Runs with PBEsol in the unnamed plane-wave code determine at which biaxial strain in the (001) plane the electron–phonon coupling constant of Ti2Cd (I4/mmm) comes to 0.377, within 0.005. Only the settings -0.8, 0, +0.8 and +1.6 % are accessible to the calculations.

At 0 %, the first run yields 0.411. Too high, and the direction is not yet known. A probe at -0.8 % gives 0.380. This lies within the tolerance, and the search is complete.